The task is to find, among 12 crystals that contain silicon, one whose band gap equals 7.484 eV within 0.300 eV. Each candidate is calculated in turn with VASP 6.6.1 at the HSE06 level. The crystal structures were relaxed beforehand with PBEsol. For each candidate, the mean atomic mass is available in advance, as shown below.

| candidate | structure | mean atomic mass (u) |
|---|---|---|
| SiGeSn | P3m1 | 73.14 |
| Li8SiGeO8 | Amm2 | 15.79 |
| ZnSiO3 | R-3 | 28.29 |
| Li4SiO4 | Cmcm | 13.32 |
| SiGeAs2O | P2_1 | 53.31 |
| Si2Ge | Imma | 42.93 |
| SiGe3O8 | Cmmm | 31.16 |
| ZrSiO4 | Cmmm | 30.55 |
| CaSi2 | P4_132 | 32.08 |
| Si4GeSn | P-1 | 50.61 |
| Si7C | R3m | 26.08 |
| Si3GeO8 | Cmmm | 23.74 |

The choice is guided by earlier results for crystals that contain silicon, in which the band gap is mostly smaller where the mean atomic mass is higher.

1. The search is begun with SiGe3O8, for which 4.269 eV is obtained.
2. Since the result is too low, a lower mean atomic mass is required. The candidate Li4SiO4 (13.32 u) gives 7.305 eV.

The crystal looked for is thus identified, its result matching the target of 7.484 eV.